# Hf3Ti3Al2Ni (Amm2): finding the share of Hf replaced by Zr that gives the wanted volume per atom

The question here is which share of Hf replaced by Zr gives Hf3Ti3Al2Ni (Amm2) a volume per atom of 17.181 Å³, within 0.020 Å³. I calculated it with LDA in SIESTA. Runs are possible at 0, 33.3, 66.7 and 100 % and at no other settings.

The first run, at 33.3 %, gives 17.034 Å³. The result is too low. I made a second run at 0 % to find the direction, and it gives 16.900 Å³. A straight line through the last two runs reaches the target at about 70 %. The nearest setting available is 66.7 %, which gives 17.169 Å³. The target of 17.181 Å³ is met within the tolerance, and the search stops.

Below is the full list of runs, in the same order as I carried them out.

```
share replaced (%)  volume per atom (Å³)
33.3                              17.034
0                                 16.900
66.7                              17.169
```